### Looking through crystals of space group I4_1/amd for a given volume per atom

Among 12 crystals of space group I4_1/amd, I searched for one with a volume per atom of 28.24 Å³, within 0.40 Å³. The calculations used PBEsol in VASP, one candidate per run.

The candidates and their known mean atomic mass:

| candidate | mean atomic mass (u) |
|---|---|
| SiO2 | 20.03 |
| Sb | 121.76 |
| Si | 28.09 |
| BaAg2O2 | 77.01 |
| SrLi4N2 | 20.48 |
| LiScSe2 | 52.46 |
| LiFeSe2 | 55.18 |
| LiFeO2 | 23.70 |
| LiFeS2 | 31.73 |
| LuInN2 | 79.45 |
| VInO4 | 38.29 |
| KScO2 | 29.01 |

For crystals of space group I4_1/amd, earlier results link the two properties. Those with a higher mean atomic mass mostly have a larger volume per atom. I picked candidates on that basis. I started with KScO2, which gives 13.78 Å³. This falls short. Sb has a higher mean atomic mass, 121.76 u, so I tried it next. It gives 28.23 Å³. That settles it, after two runs in total.